## Searching films with (10-10) faces for a target ionisation energy

Here the question is which of 10 films with (10-10) faces gives an ionisation energy of 6.574 eV. A deviation of 0.080 eV is allowed. The ionisation energy is calculated candidate by candidate, using HSEsol in VASP. A separate method was used for the structures. They were relaxed with PBE first.

We start from known values. Earlier calculations give the band gap of all candidates, listed here.

```
candidate	crystal structure	film	band gap (eV)
Sc2AlN3(10-10)	P-3m1	13.4 Å	1.804
Zn2SeS(10-10)	P6_3mc	3.4 Å	3.304
CuCl(10-10)	wurtzite	13.2 Å	2.633
YAl2N3(10-10)	P-3m1	13.4 Å	1.145
Sn2PbS3(10-10)	P-3m1	14.5 Å	1.166
CaMgS2(10-10)	R-3m	5.6 Å	2.991
MgTe(10-10)	NiAs type	14.7 Å	1.903
BP(10-10)	wurtzite	8.3 Å	1.447
Sc2GaN3(10-10)	P-3m1	10.9 Å	1.951
AlN(10-10)	wurtzite	10.8 Å	3.792
```

The choice is guided by earlier results. In films with (10-10) faces, the band gap and the ionisation energy mostly rise together. A larger band gap points to a higher ionisation energy.

The first candidate is Sn2PbS3(10-10). Its ionisation energy comes out at 5.200 eV. That is too low. So the next crystal should have a larger band gap. The choice is Sc2GaN3(10-10), with a band gap of 1.951 eV. It gives 4.991 eV. This step went the wrong way. Sc2GaN3(10-10) was chosen for its band gap, but the result moved away. The band gap alone does not decide. The search continues. To bring the value up, a crystal with a larger band gap is chosen: CaMgS2(10-10), at 2.991 eV. It gives 5.296 eV. The result is below the target. A crystal with a larger band gap is needed. AlN(10-10) has a band gap of 3.792 eV, and it gives 6.547 eV. The search ends here. This crystal is the one sought.